**Adjusting strain along [001] under uniaxial stress to set the mean nearest-neighbour distance of Co (fcc)**

The aim is to find the strain along [001] under uniaxial stress at which the mean nearest-neighbour distance of Co (fcc) equals 2.442 Å to within 0.001 Å. Calculations were performed with PBEsol in VASP 6.6.1. The computed settings are restricted to -3, -2, -1 and 0 %.

The search starts at 0 %, with a result of 2.451 Å. It is known that stretching a crystal usually moves its atoms apart. As the value so far is too high, the next run used -1 % and yielded 2.442 Å. This meets the target within the tolerance, so the search terminates.